A density of states near the Fermi level to order: choosing from crystals that contain indium

Which of 11 crystals that contain indium has a density of states near the Fermi level of 0.20 states/eV per atom, within 0.02 states/eV per atom? I calculated the density of states near the Fermi level with r2SCAN+rVV10 in VASP 6.6.1, one candidate at a time.

I started from earlier calculations, which provide the mean nearest-neighbour distance of every candidate, as listed below.

```
candidate  structure  mean nearest-neighbour distance (Å)
AlInAs2       P4/mmm                                 2.74
InAg         WC type                                 2.95
In2BiSb         P4mm                                 3.02
La3InO         Pm-3m                                 2.74
InBN2          P-6m2                                 1.90
InN          WC type                                 2.36
In2B3As4N        R3m                                 2.15
GaInAsN         P3m1                                 2.24
InB2SbN2        P3m1                                 1.88
InBSbAs         Pmm2                                 2.28
LiInO         P4/mmm                                 2.15
```

In earlier results for crystals that contain indium, a larger mean nearest-neighbour distance is mostly paired with a higher density of states near the Fermi level. I used that pattern to decide which candidate to try.

I started with InAg, which gives 0.27 states/eV per atom. Since the value is too high, I chose AlInAs2, with a mean nearest-neighbour distance of 2.74 Å, which is smaller. The result is 0.49 states/eV per atom. Against the rule of thumb, the result for AlInAs2 drifted away from the target. The mean nearest-neighbour distance alone does not decide, and I went on. Since the value is too high, I chose In2B3As4N, with a mean nearest-neighbour distance of 2.15 Å, which is smaller. The result is 0.18 states/eV per atom. This crystal fits the target of 0.20 states/eV per atom, and I stopped there after three runs.